Finding the share of Al replaced by Ga that gives CaAl2Si2 (P-3m1) the wanted lattice parameter a

So, for CaAl2Si2 (P-3m1), we're looking for the share of Al replaced by Ga where the lattice parameter a comes out at 4.1734 Å, within 0.0001 Å. Each run is a MACE-MPA-0 calculation in MACE 0.3.16. Before guessing, remember that the setting can only be 0, 8.33, 16.67 and 25 %, because those are the runs we are able to do.

We start at 8.33 % and get 4.1694 Å. That's too low, and from one run we can't tell which way to move, so the next run is at 0 %. It gives 4.1654 Å.

A straight line through the last two runs hits the target at about 16.7 %. The nearest available setting is 16.67 %, and there we get 4.1735 Å. Here the result is inside the tolerance, and the search is done after three runs.